We calculate the mean nearest-neighbour distance of Zr2HfCo6Si6 (C2/m) with PET-OMat-S in UPET 0.3.1 at several values of the strain along [100] under uniaxial stress, and stop when it reaches 2.3613 Å within 0.0010 Å. We restrict the search to -1.5, -0.75, 0, +0.75 and +1.5 %, since the setup allows runs at these settings only.

Our first run uses −1.5 % and returns 2.3591 Å.

The current value is too low, and stretching a crystal usually moves its atoms apart. The next run therefore uses −0.75 % and returns 2.3639 Å. Neither −1.5 % nor −0.75 % reaches the tolerance, although 2.3613 Å lies between their results. The search therefore stops with −1.5 % as the nearest setting, giving 2.3591 Å, and estimates by a straight line that the target falls at about −1.16 %.